The aim here is to find the share of Al replaced by Sc at which GaAlAs2 (P3m1) has a lattice parameter a of 4.131 Å, give or take 0.007 Å. Each run uses r2SCAN in the unnamed code. For this, the options are 0, 33.3, 66.7 and 100 %, with nothing outside that list.

The first run, at 66.7 %, gives 4.116 Å. The value is too low so far. One run is not enough to tell which direction helps, so we try 100 % next, which gives 4.136 Å. This result is within tolerance, and the search is done.